Control of the effective electron mass of AlGaInP3 (P3m1) by biaxial strain in the (0001) plane

Calculations with PBE in GPAW 26.7.0 were used to find the biaxial strain in the (0001) plane at which AlGaInP3 (P3m1) has an effective electron mass of 0.360 mₑ, within 0.010 mₑ. Structural relaxation was carried out earlier with a separate method, PBEsol. The accessible settings are restricted to -2, 0, +1 and +2 %.

The first run, at 0 %, gave 0.135 mₑ. The value was too low, but one run cannot show the direction. We therefore ran a second calculation at +2 % and obtained 0.127 mₑ. The direction of the last step was wrong. A run on the other side, at -2 %, gave 0.363 mₑ. This meets the tolerance. In total, the search required three runs.